We calculate the effective electron mass of 11 crystals that contain scandium one by one with LAK in VASP until one reaches 0.43 mₑ within 0.02 mₑ. We use crystal structures that were relaxed beforehand with r2SCAN. The following table shows the band gap of each candidate, taken from earlier calculations.

```
candidate    structure  band gap (eV)
Sc4AsN3             Cm           1.63
ScAuC           P6_3mc           0.53
Sc5GaN6           Amm2           1.39
Sc2AlGaAs4        Amm2           1.09
Sc2In2As3F3         C2           0.65
ScAlIn2N4          I-4           2.35
Sc4InN5           R-3m           1.07
K2ScAuCl6        Fm-3m           2.46
LaLuSc2O6        P-3m1           3.61
Sc2AlN3           C2/m           1.06
Y7ScO12             Pm           3.46
```

Earlier results establish a rule that holds for crystals that contain scandium: the band gap and the effective electron mass mostly rise together. This rule steers the search.

For the first candidate, Sc5GaN6, the calculation yields 0.56 mₑ. To bring the result down, we take a crystal with a smaller band gap, namely Sc2In2As3F3 at 0.65 eV. Its result is 0.24 mₑ. A straight line through the last two results puts the target at a band gap of about 1.09 eV. Of the remaining candidates, Sc2AlGaAs4 comes closest, with 1.09 eV, and gives 0.43 mₑ. The result for Sc2AlGaAs4, 0.43 mₑ, satisfies the target of 0.43 mₑ, so the search stops after three runs.